Among 10 crystals of space group R3c, we want one whose formation energy comes to -2.036 eV/atom, within 0.090 eV/atom. Calculations run one candidate at a time with PBEsol in Quantum ESPRESSO.

The table below lists the volume per atom for each candidate, taken from earlier calculations.

```
candidate	volume per atom (Å³)
AlInS3	19.226
LiTaO3	10.497
Cu3AsS3	17.034
CoAsO3	10.359
GaBiO3	12.008
Au3AsS3	20.562
NaTaSe3	23.742
TiCrO3	9.697
TaAgO3	11.964
GaInS3	19.822
```

Earlier results for crystals of space group R3c show that those with a larger volume per atom mostly have a higher formation energy, which helps choose where to look next.

We start with AlInS3, which gives a formation energy of -0.827 eV/atom. Being too high, this points towards a smaller volume per atom. The candidate GaBiO3, with a volume per atom of 12.008 Å³, gives -1.565 eV/atom. The value lies above the target, and TiCrO3, whose volume per atom of 9.697 Å³ is smaller, is tried next. The result is -2.525 eV/atom. A linear estimate based on the last two results gives a volume per atom of roughly 10.874 Å³. Among those left, LiTaO3 is closest at 10.497 Å³. Its result is -2.778 eV/atom. With LiTaO3, the result went the wrong way despite the rule of thumb. The volume per atom is not the whole story, but we continue. To raise the result, the search moves to a larger volume per atom with TaAgO3 (11.964 Å³), which gives -2.033 eV/atom. This is the crystal we were looking for, so the search stops here.